For Sr2CaTi2O7 (I4mm), find the biaxial strain in the (100) plane that gives a mean nearest-neighbour distance of 2.104 Å, within 0.001 Å. Method PBE, program VASP 6.6.1. Choice of setting is restricted to 0, +0.75, +1.5 and +2.25 %.

The first setting, 0 %, gives 2.096 Å.

Stretching a crystal usually moves its atoms apart. With the value too low, this points to +1.5 %, which gives 2.112 Å.

The last two points, joined by a straight line, give about +0.75 %. Closest available is +0.75 %, giving 2.104 Å.

This is within tolerance, and the search ends after three runs.